**Finding a target maximum gap near the Fermi level among tin-doped crystals**

Question: which of these 10 tin-doped crystals reaches a maximum gap near the Fermi level of 1.092 eV, within 0.100 eV? We answer it with PBEsol in the unnamed code, one candidate per run. Earlier calculations provide one more number per candidate, the distance to the site's neighbours. See the table.

| candidate | crystal structure | defect | mean distance to neighbours (Å) |
|---|---|---|---|
| InP | zinc blende | Sn-doped, cell of 32 atoms | 2.7195 |
| Ti3PbO7 | P2_1/m | Sn-doped, cell of 44 atoms | 2.3941 |
| GeSb2Te4 | – | Sn-doped, sheet, cell of 28 atoms | 3.0763 |
| LiNbO3 | R-3 | Sn-doped, cell of 40 atoms | 2.0781 |
| Al2InP3 | P3m1 | Sn-doped, −2.4% biaxial strain in the (0001) plane, cell of 24 atoms | 2.5047 |
| AlAgS2 | P3m1 | Sn-doped, cell of 36 atoms | 2.6309 |
| Al5Ga3AsP7 | R3m | Sn-doped, cell of 48 atoms | 2.5333 |
| In2Ag3BiO6 | C2/m | Sn-doped, cell of 36 atoms | 2.1129 |
| Y2AgAuO4 | P-6m2 | Sn-doped, cell of 32 atoms | 2.1975 |
| NbGaO4 | C2/m | Sn-doped, cell of 36 atoms | 2.0578 |

Earlier results for tin-doped crystals show a pattern. Those with a larger distance to the site's neighbours mostly have a smaller maximum gap near the Fermi level. This guides our choice.

We start with Sn-doped AlAgS2. Its maximum gap near the Fermi level comes out as 0.967 eV.

The value is below the target. So the next crystal should have a smaller distance to the site's neighbours. Sn-doped Al5Ga3AsP7 has 2.5333 Å, and it gives 1.119 eV.

So this crystal is the one we wanted. We stop.